Among 12 crystals of space group Pmn2_1, the one with a formation energy of −0.58 eV/atom, within 0.09 eV/atom, was sought by calculating one candidate after another with PBEsol in CP2K 2026.2.

Previous calculations supply the volume per atom for all candidates, listed in the table that follows.

| candidate | volume per atom (Å³) |
|---|---|
| NbVO5 | 13.15 |
| TiGeO4 | 10.07 |
| NbCo2MoSi2 | 12.73 |
| CdTeO4 | 14.92 |
| ZrTaSi2 | 16.21 |
| Ga2SeS | 24.07 |
| In2SeS | 24.61 |
| ZrSiO4 | 10.40 |
| AlInAs2 | 26.01 |
| Al2SeS | 24.40 |
| CdSO4 | 12.36 |
| In2SbAs | 32.11 |

The choice of candidates was guided by a trend seen earlier for crystals of space group Pmn2_1: where the volume per atom is larger, the formation energy is mostly higher as well.

CdTeO4 is taken first, and its formation energy comes to −0.74 eV/atom. The value is too low, which points to a crystal with a larger volume per atom, and ZrTaSi2, whose volume per atom is 16.21 Å³, yields −0.75 eV/atom. Against the expected trend, the result for ZrTaSi2 lies further from the target, a sign that more than the volume per atom matters. The search proceeds. Being too low, the result leads to Ga2SeS, a candidate with a larger volume per atom of 24.07 Å³. Its calculation gives −0.51 eV/atom. The value is close enough to −0.58 eV/atom to identify this crystal as the one sought, after three runs.